Finding a given minimum direct gap among crystals of space group P3m1

Goal: a minimum direct gap of 3.860 eV, within 0.100 eV, among 10 crystals of space group P3m1. Method mBJ, program VASP, one crystal per run. Relaxation was done separately, with r2SCAN.

Listed below: candidates and mean atomic mass (known beforehand).

```
candidate  mean atomic mass (u)
YScGaN3                   40.93
MgZnCd2S4                 55.34
MgHg2O3                   78.91
Zn3HgS4                   65.62
La2LuY3O9                 57.57
MgCd2O3                   49.52
AlGaInAs3                 72.72
MgZn2O3                   33.84
AlGaInSb3                 96.13
ScAlBN3                   20.79
```

Previous results for crystals of space group P3m1: higher mean atomic mass, mostly smaller minimum direct gap. Used to order the candidates.

1. First candidate: AlGaInSb3. Minimum direct gap: 0.485 eV.
2. To bring the result up, MgCd2O3 is calculated next, with a lower mean atomic mass of 49.52 u. It gives 1.883 eV.
3. Below target, so lower mean atomic mass next: ScAlBN3, mean atomic mass 20.79 u, gives 3.883 eV.

Accepted as the crystal looked for. Total: three runs.